# Tuning the mean nearest-neighbour distance of Ir (hcp) by thickness of a film with (10-10) faces

At which thickness of a film with (10-10) faces does the mean nearest-neighbour distance of Ir (hcp) reach 2.6677 Å, within 0.0020 Å? Calculations with vdW-DF-C09 in SIESTA answer this. Calculations can be done at 7.1, 9.4, 11.8 and 14.1 Å and at no other setting.

The search begins at 9.4 Å, with a result of 2.6528 Å. The result falls short of the target, and a single run gives no direction. A second run at 11.8 Å yields 2.6622 Å. The last step went the right way but not far enough, so the next run is at 14.1 Å, further on. It gives 2.6685 Å. This is within the tolerance, and the search ends.

All runs described in this section are collected in the following table in the order they were carried out.

```
thickness (Å)	mean nearest-neighbour distance (Å)
9.4	2.6528
11.8	2.6622
14.1	2.6685
```